The task was to determine at which biaxial strain in the (100) plane SiGeO4 (Cmmm) has a mean nearest-neighbour distance of 1.811 Å to within 0.001 Å. I answered it with PET-OMAD-S runs in UPET 0.3.1. The available settings are limited to -1, -0.5, 0, +0.5 and +1 %, and I have no runs at any other value.

At +1 %, the first result was 1.813 Å.

So far the result is too high. It is known that stretching a crystal usually moves its atoms apart. On that basis I continued with +0.5 %, which gave 1.811 Å. The result lies within the tolerance of the target, so no further runs are needed.